Progress report: share of Te replaced by S and the volume per atom of PbTe (rock salt)

I am looking for the share of Te replaced by S at which the volume per atom of PbTe (rock salt) comes to 29.774 Å³ (within 0.400 Å³), using PBEsol in VASP 6.6.1. For this question I am limited to the settings 0, 25, 50, 75 and 100 %, and I cannot place runs between them.

At 0 % I get 33.417 Å³. Since the first value, taken at one end of the available settings, was too high, the remaining candidates all lie on a single side. Next comes 25 %, and it gives 31.668 Å³. On a linear estimate through the last two runs, the target lies at about 52 %. I used 50 %, the nearest available, and obtained 29.803 Å³. This result lies within the tolerance, and I ended the search at this point.

I have collected every run mentioned above in the following table, in the order in which I made them.

```
share replaced (%)  volume per atom (Å³)
0                                 33.417
25                                31.668
50                                29.803
```